For W2Se3S (single layer), the strain along the line at right angles to a shortest lattice vector under uniaxial stress is sought that gives a minimum direct gap of 1.869 eV, with a tolerance of 0.010 eV. All runs use GFN1-xTB in tblite. Calculations can be carried out at the following settings only: 0, +1, +2 and +3 %.

An initial run at 0 % returns 2.080 eV. The first run used an end setting of the range and its result was too high, so only settings on one side remain. The next is +1 %, which gives 2.011 eV. Drawing a straight line through the two latest results puts the target near +3.1 %, so the next run is at +3 %. It gives 1.870 eV. At +3 %, with 1.870 eV, the target is met. The search took three runs.